Target: a band gap of 0.99 eV for ZnSiN2 (R-3m), within 0.07 eV. Calculations with LDA in CP2K search over share of Si replaced by Ge. Only the settings 0, 33.3, 66.7 and 100 % are available for runs.

Run one: 33.3 %, with 1.61 eV. This is above the target. To find the direction, a second run follows at 100 %, giving 0.78 eV. One side of the target is at 33.3 %, the other at 100 %. The run at 66.7 %, between them, gives 1.12 eV. Neither 66.7 % nor 100 % gives a result within tolerance of the target, 0.99 eV, although the target lies between their results. The nearer one is 66.7 % (1.12 eV). By a straight line between the two, the target would be reached at about 79 %.